## Finding among crystals that contain zinc a crystal with a given maximum zone-centre phonon frequency without LO shift

Which of 11 crystals that contain zinc has a maximum zone-centre phonon frequency without LO shift of 644.2 cm⁻¹, within 20.0 cm⁻¹? The maximum zone-centre phonon frequency without LO shift is calculated for one candidate at a time with PET-OMat-S in UPET. The following table gives the bulk modulus of the candidates, as obtained in earlier calculations.

```
candidate           bulk modulus (GPa)
ZnAl4Pd (I422)                      95
Zr2ZnInNi (Cmmm)                   107
Ti4ZnSnC2 (P-6m2)                  122
ZnBe4Pd (F-43m)                    142
Zn3HgSe4 (P-4m2)                    52
ZnCu (CsCl type)                   115
Zn2HgSe3 (P1)                       43
Zn2AlAgTe4 (I-42m)                  42
MgZn4Te4Se (Imm2)                   42
BaZn2Ni (R3m)                       42
ZnGeAsP (R3m)                       59
```

Earlier results for crystals that contain zinc show that those with a higher bulk modulus mostly have a higher maximum zone-centre phonon frequency without LO shift. The next candidate is chosen with this in mind.

The first candidate is Zn2AlAgTe4, with a calculated maximum zone-centre phonon frequency without LO shift of 300.2 cm⁻¹. The last result falls short of the target, so Ti4ZnSnC2 is calculated next, with a higher bulk modulus of 122 GPa. It gives 622.5 cm⁻¹. Because the value is too low, the search turns to ZnBe4Pd, which has a higher bulk modulus (142 GPa). The calculation gives 766.1 cm⁻¹. The search ends here without a match. Judging by the results so far and the rule that guided the search, the wanted crystal should have a bulk modulus between 122 GPa and 142 GPa, yet none of the untried candidates falls in that range. The closest result came from Ti4ZnSnC2, at 622.5 cm⁻¹.